Goal: among 14 crystals that contain lead, a crystal with a Young's modulus of 29.98 GPa (within 5.00 GPa). Each candidate was run singly with PBEsol in VASP.

Values of volume per atom from earlier calculations, one per candidate:

```
candidate  structure  volume per atom (Å³)
LaSn2Pb       P4/mmm                  27.4
Ag2PbAsI        P3m1                  26.7
HgPb3S4        Pm-3m                  24.4
FePbO2        P4/mmm                  13.7
Au4PbBi        F-43m                  20.9
HgPbO2          R-3m                  20.4
SrPbSe2         R-3m                  29.4
MgPbSe2       P4/mmm                  25.0
Ba3PbSe4       Pm-3m                  33.5
Y3PbC          Pm-3m                  22.9
CaPb2Sb2       P-3m1                  33.0
Y3PbS4         Pm-3m                  21.7
CdPb3Te4       Pm-3m                  31.9
CsPbBrCl2     P4/mmm                  37.1
```

The next candidate was chosen using earlier results for crystals that contain lead, in which a larger volume per atom mostly came with a lower Young's modulus.

Started with LaSn2Pb, which gave 75.42 GPa. The last result was above the target. Next was Ba3PbSe4, chosen for its larger volume per atom of 33.5 Å³, and it gave 56.94 GPa. To bring the value down toward the target, a larger volume per atom was tried: CsPbBrCl2, at 37.1 Å³, which gave 25.30 GPa. Its result lay within the tolerance, so this was the crystal looked for. The search ended after three runs.